Exercise: find the pressure for which the mean nearest-neighbour distance of BaIBr (half-Heusler) equals 3.41 Å to within 0.01 Å. We use r2SCAN, as implemented in VASP. The calculations are limited to the settings 0, 2, 4 and 8 GPa.

The first run is at 0 GPa. It gives 3.50 Å. Physics helps here: pressure usually brings the atoms closer together. The current value is too high. So we move to 4 GPa. Its result is 3.35 Å.

We draw a straight line through the last two results. It meets the target near 2.4 GPa. We run at 2 GPa, the closest setting, and get 3.41 Å. The result agrees with the target 3.41 Å within the tolerance. We stop after three runs.